### Searching crystals of space group Pm for a chosen density

Here the goal is a density of 6.642 g/cm³, to within 0.200 g/cm³, and the candidates are 11 crystals of space group Pm. Using PBE in the unnamed plane-wave code, we calculate them one at a time. Each candidate's mean atomic mass is known in advance, as the table shows:

```
candidate,mean atomic mass (u)
AlN,20.5
GaAl3As4,56.3
GaIn3Sb2N2,85.7
LiBH3,4.2
Al4N3,21.4
Sn4SeS3,81.2
In5Sb3As2,108.9
PbO,111.6
Ca8H,35.7
BiTe,168.3
Sc4BP3,35.4
```

Previous results give us a rule of thumb for crystals of space group Pm. When their mean atomic mass is higher, their density is mostly higher too, and this guides the choice. The first candidate is Sn4SeS3, with a density of 5.152 g/cm³. The result is below the target, so we turn to a crystal with a higher mean atomic mass, namely In5Sb3As2 (108.9 u), which gives 6.727 g/cm³. That matches the target of 6.642 g/cm³, so this crystal is the one the search was after.